The question is which of 13 crystals that contain barium has a formation energy of −2.06 eV/atom to within 0.10 eV/atom. The formation energy is obtained candidate by candidate from PBEsol calculations in VASP. For reference, the table lists the mean nearest-neighbour distance of each candidate, taken from earlier calculations.

```
candidate     structure  mean nearest-neighbour distance (Å)
Ba2PbO4          I4/mmm                                 2.27
BaPbBi2          P4/mmm                                 3.56
BaSrZrSnO6       P4/mmm                                 2.22
BaIn2AgRh          I4mm                                 2.84
BaNiPdAs2        P2_1/m                                 2.59
BaZrGa2O6           R32                                 2.03
Ba2Ag2BiSb        P-6m2                                 3.07
Ba2NbSnO6         Fm-3m                                 2.20
Ba2SrSO6          Fm-3m                                 2.00
BaSrSi4            P2/m                                 2.66
Ba2SrHf2TiO9       Cmmm                                 2.16
Ba4ClF7              Pm                                 2.59
Ba2ZrPbO6         Fm-3m                                 2.27
```

Since earlier results for crystals that contain barium show that a larger mean nearest-neighbour distance mostly comes with a higher formation energy, we choose the next candidate with this in mind. The first candidate is BaIn2AgRh, whose formation energy comes out at −0.30 eV/atom. Since the result is above the target, we turn to a crystal with a smaller mean nearest-neighbour distance, namely Ba2SrHf2TiO9 (2.16 Å). It gives −3.42 eV/atom. That is too low, so the next candidate should have a larger mean nearest-neighbour distance: BaSrSi4, with 2.66 Å, which gives −0.40 eV/atom. That is too high, so the next candidate should have a smaller mean nearest-neighbour distance: BaSrZrSnO6, with 2.22 Å, which gives −2.86 eV/atom. The result is too low, so we pick BaNiPdAs2, which has a larger mean nearest-neighbour distance of 2.59 Å. Its calculation gives −0.71 eV/atom. The result is too high, so we pick Ba2PbO4, which has a smaller mean nearest-neighbour distance of 2.27 Å. Its calculation gives −2.07 eV/atom. This is the crystal we were looking for, so the search ends here after six runs.